# Screening crystals that contain indium for a target mean nearest-neighbour distance

The question was which of 13 crystals that contain indium had a mean nearest-neighbour distance of 2.803 Å, within 0.050 Å. The mean nearest-neighbour distance was calculated for one candidate at a time with vdW-DF-cx in VASP 6.6.1.

For all candidates, the mean atomic mass was known beforehand:

| candidate | mean atomic mass (u) |
|---|---|
| AlGaInP3 (P3m1) | 51 |
| InCu4Sn (F-43m) | 81 |
| In2Ir (I4/mcm) | 141 |
| In2Rh (I4/mcm) | 111 |
| GaInS2 (P6_3mc) | 62 |
| Lu2MgIn (Heusler) | 122 |
| Sc4AlInN6 (Cmmm) | 34 |
| GaIn2Sb2P (I-4m2) | 96 |
| In2Co (I4/mcm) | 96 |
| InAlN2 (P3m1) | 42 |
| InTe (rock salt) | 121 |
| AlGa2InTe4 (P3m1) | 99 |
| AlIn2BN4 (P3m1) | 40 |

Among crystals that contain indium, a higher mean atomic mass had mostly gone with a larger mean nearest-neighbour distance in earlier results. The choice was guided by this.

1. The calculation for InCu4Sn, the starting candidate, gave 2.659 Å.
2. To raise the value, GaIn2Sb2P was calculated next, its mean atomic mass being 96 u and thus higher. The result was 2.628 Å.
3. For GaIn2Sb2P, the result departed from the target in spite of its mean atomic mass, so the rule of thumb did not fully hold. To raise the value, In2Rh was calculated next, its mean atomic mass being 111 u and thus higher. The result was 2.761 Å.

This was the crystal sought, and the search ended after three runs.